Using GPAW 26.7.0 with r2SCAN, we looked for the pressure at which Ga3AlAs4 (P-43m) attains a mean nearest-neighbour distance of 2.401 Å, accepting results within 0.003 Å. Runs are available at 0, 2, 4 and 6 GPa and at no other settings.

At 0 GPa, the starting point, the result is 2.457 Å.

The value so far is too high. Since pressure usually brings the atoms closer together, the next run moved to 4 GPa, which gave 2.418 Å.

From a straight line through the last pair of results, the target should be reached near 5.7 GPa. The nearest setting available to us is 6 GPa, and it yields 2.402 Å.

This is within the tolerance of the target value, so the search ends here after three runs.

The following table brings together each of these runs in the order they were made.

| pressure (GPa) | mean nearest-neighbour distance (Å) |
|---|---|
| 0 | 2.457 |
| 4 | 2.418 |
| 6 | 2.402 |